# Among crystals of the CsCl type, one crystal with the wanted density

Which of 12 crystals of the CsCl type has a density of 13.39 g/cm³, within 0.40 g/cm³? The density is calculated with PBE+SOC in the unnamed code, one candidate at a time. For each candidate, the mean atomic mass is available in advance, as shown here.

\begin{tabular}{lr}
\hline
candidate & mean atomic mass (u) \\
\hline
ZrOs & 141 \\
GdO & 87 \\
RuSi & 65 \\
SrCd & 100 \\
ZnAu & 131 \\
NaIr & 108 \\
RbIr & 139 \\
CuPd & 85 \\
RbBr & 83 \\
AlNi & 43 \\
KZn & 52 \\
TlCl & 120 \\
\hline
\end{tabular}

Earlier results for crystals of the CsCl type show that those with a higher mean atomic mass mostly also have a higher density, and this guides the choice among the candidates. The first calculation, for TlCl, yields 6.73 g/cm³. The last result lies below the target, which points to a crystal with a higher mean atomic mass. ZrOs, at 141 u, produces 13.19 g/cm³. The result identifies this crystal as the one sought, which concludes the search.